Using r2SCAN in VASP, I search for the pressure that gives SiGe (C2/c) a density of 3.96 g/cm³, with a tolerance of 0.01 g/cm³. Only the following settings can be used for a run: 0, 0.5, 1, 1.5 and 2 GPa.

I start at 2 GPa, which gives 4.01 g/cm³.

The value so far is too high. Since pressure raises the density, I moved to 1.5 GPa, which gave 3.99 g/cm³.

The direction was right, but the step fell short, so the next run is at 0.5 GPa. It yields 3.94 g/cm³.

A linear estimate from the last two runs puts the target near 0.90 GPa, so I run at 1 GPa, the closest setting available. It gives 3.96 g/cm³.

With that, the target is met and no further runs are needed.